The question here is at which biaxial strain in its plane the mean nearest-neighbour distance of GeBiSbSe4 (single layer) reaches 2.7687 Å, within 0.0020 Å. We answer it with PBEsol calculations in VASP. Only the following settings are available for runs: -1.2, 0, +1.2 and +2.4 %.

Our first setting is 0 %, which gives 2.7797 Å.

So far the value is too high, and stretching a crystal usually moves its atoms apart. That points to -1.2 % as the next setting, and it gives 2.7701 Å.

The result falls within the tolerance, which completes the search.